TaIrO4 (P2_1/c): adjusting pressure to reach a target mean nearest-neighbour distance

Target: a mean nearest-neighbour distance of 1.9795 Å for TaIrO4 (P2_1/c), with a tolerance of 0.0020 Å. The setting to vary is the pressure, and the calculations use r2SCAN in the unnamed code. We can only run the calculations at 0, 5, 10, 15 and 20 GPa.

The search opens with a run at 0 GPa, which gives 2.0109 Å. So far the result is too high. We know that pressure usually brings the atoms closer together, so the next run uses 10 GPa. It gives 1.9941 Å. A linear estimate based on the last two runs gives 18.7 GPa. Next is 20 GPa, the closest available setting, with a result of 1.9790 Å. This is within the tolerance, so the search ends here.